### Finding the strain along [001] under uniaxial stress that gives ZrGeTe (P4/nmm) the wanted uniaxial stress

This search concerns ZrGeTe (P4/nmm). We want the strain along [001] under uniaxial stress at which its uniaxial stress is −4.477 GPa, within 0.300 GPa. All runs use PBE+D3(BJ) in GPAW. Pick the setting from this list: -2.4, -1.2, +1.2 and +2.4 %. Other values cannot be run.

The search starts at −1.2 %, with a result of −1.939 GPa.

So far the result is too high. We use a known fact here: more stretching needs more tensile stress. This points to −2.4 %, which gives −4.291 GPa. This is close enough to −4.477 GPa. We stop after two runs.